## Dependence of the minimum direct gap of ZnSn3O4 (Pmm2) on biaxial strain in the (001) plane

Calculations with PBE+D3(BJ) in VASP 6.6.1 were used to find the biaxial strain in the (001) plane at which ZnSn3O4 (Pmm2) has a minimum direct gap of 1.63 eV, within 0.01 eV. Only the settings -2.25, -1.5, -0.75 and 0 % can be computed.

The initial run at 0 % resulted in 1.74 eV. The search began at an extreme setting. That run gave a value above the target. All remaining candidates therefore lie on one side. The next run, at −0.75 %, gives 1.67 eV.

A linear estimate from the last two runs places the target near −1.18 %. We used the nearest available setting, −1.5 %, and obtained 1.60 eV. No available setting meets the tolerance. The results for −1.5 % and −0.75 %, two adjacent settings, lie on either side of 1.63 eV. The better of these is −1.5 %, giving 1.60 eV. Interpolating linearly between them, the target would be reached at about −1.18 %.